Among 12 crystals of space group I4/mmm that contain nitrogen, we are looking for one whose density of states near the Fermi level is 0.36 states/eV per atom, to within 0.01 states/eV per atom. Each candidate is calculated in turn with PBEsol in VASP 6.6.1. The table below gives the mean nearest-neighbour distance for each candidate, taken from earlier calculations.

```
candidate	mean nearest-neighbour distance (Å)
Hf2Nb2VN5	2.12
Zr2W3N5	2.16
Zr2TiN2O	2.17
Zr4HfN5	2.26
CaN2	1.61
Zr2Ta3N5	2.19
ZrHfTi2N4	2.18
ZrTi2CN2	2.10
NiPb2N2	2.01
Nb2MoCN2	2.15
Hf3CN2	2.25
Hf5C2N3	2.24
```

Earlier results show that, for crystals of space group I4/mmm that contain nitrogen, the density of states near the Fermi level is mostly lower where the mean nearest-neighbour distance is larger. This is the rule we use to pick candidates.

Starting with ZrHfTi2N4, we find a density of states near the Fermi level of 0.40 states/eV per atom. We are too high, which points to a crystal with a larger mean nearest-neighbour distance. With 2.24 Å, Hf5C2N3 fits, and it gives 0.23 states/eV per atom. Drawing a straight line through the last two results, we expect the target near a mean nearest-neighbour distance of 2.19 Å. The closest remaining candidate is Zr2Ta3N5, at 2.19 Å, which gives 0.36 states/eV per atom. So this crystal is the one we were searching for, and we can stop here.